### Matching a wanted maximum zone-centre phonon frequency without LO shift among elemental crystals

This section looks for one among 13 elemental crystals with a maximum zone-centre phonon frequency without LO shift of 280.38 cm⁻¹, within 40.00 cm⁻¹. Candidates are calculated one at a time with SevenNet-l3i5 in SevenNet 0.13.0.

Earlier calculations give the mean nearest-neighbour distance for every candidate. They are listed below.

| candidate | structure | mean nearest-neighbour distance (Å) |
|---|---|---|
| Au | hcp | 2.910 |
| Ga | Cmce | 2.526 |
| C | diamond | 1.546 |
| Ag | hcp | 2.943 |
| Li | hcp | 3.045 |
| Ni | hcp | 2.482 |
| Zr | P6/mmm | 2.982 |
| Ti | hcp | 2.869 |
| C | P6_3/mmc | 1.543 |
| Si | diamond | 2.367 |
| Pd | hcp | 2.793 |
| Sn | diamond | 2.881 |
| Ge | diamond | 2.490 |

For elemental crystals, a larger mean nearest-neighbour distance mostly goes with a lower maximum zone-centre phonon frequency without LO shift. The search uses this as a guide.

The search starts with Ga. It gives 181.68 cm⁻¹.

This lies below the target. A crystal with a smaller mean nearest-neighbour distance is tried next: Si, at 2.367 Å. The result is 427.52 cm⁻¹.

On a straight line through the last two points, the target lies at a mean nearest-neighbour distance of about 2.462 Å. Ni, with 2.482 Å, is nearest among those left. Its result is 293.13 cm⁻¹.

This is the crystal that was looked for. The search ends here.